Among 11 crystals that contain silicon, we look for one with a formation energy within 0.10 eV/atom of -0.89 eV/atom. Calculations with PBE in ABINIT 10.8.3 are run for one candidate at a time.

We already know the mean atomic mass of each candidate. The values are these:

<table>
<tr><th>candidate</th><th>mean atomic mass (u)</th></tr>
<tr><td>SiSn (wurtzite)</td><td>73.4</td></tr>
<tr><td>NbV2Si6 (C222)</td><td>40.4</td></tr>
<tr><td>Mg2TiSiO6 (R3)</td><td>22.1</td></tr>
<tr><td>Zr2Si3GeN8 (Pm)</td><td>32.2</td></tr>
<tr><td>Co2NiSi6 (P-3m1)</td><td>38.3</td></tr>
<tr><td>Sc2Si2O7 (C2/m)</td><td>23.5</td></tr>
<tr><td>W2MoSi6 (C222)</td><td>70.2</td></tr>
<tr><td>YCo4Si (P-6m2)</td><td>58.8</td></tr>
<tr><td>Li2Al2SiGe3O12 (P1)</td><td>25.3</td></tr>
<tr><td>Zn2SiSnN4 (Pc)</td><td>41.7</td></tr>
<tr><td>SiGeSn2O8 (Pm)</td><td>38.8</td></tr>
</table>

In crystals that contain silicon, as earlier results show, the formation energy is mostly higher where the mean atomic mass is higher. This points to which candidate to take. We begin with YCo4Si. Its formation energy comes out as -0.36 eV/atom. The result is above the target. We therefore turn to a crystal with a lower mean atomic mass, namely Zn2SiSnN4 (41.7 u), and obtain -0.31 eV/atom. The rule of thumb fails for Zn2SiSnN4, whose result moved away from the target. So the mean atomic mass is not the whole story. We continue the search. To bring the value down, we pick a crystal whose mean atomic mass is lower: Co2NiSi6, at 38.3 u. The result is -0.45 eV/atom. A linear estimate based on the last two results points to a mean atomic mass of about 27.6 u. We take Li2Al2SiGe3O12, whose mean atomic mass of 25.3 u is closest among those left, and get -2.22 eV/atom. The linear estimate from the last two results is a mean atomic mass of about 35.1 u. Of the crystals left, Zr2Si3GeN8, at 32.2 u, is nearest, and it gives -0.83 eV/atom. This crystal meets the target of -0.89 eV/atom within the tolerance, so it is the one we wanted.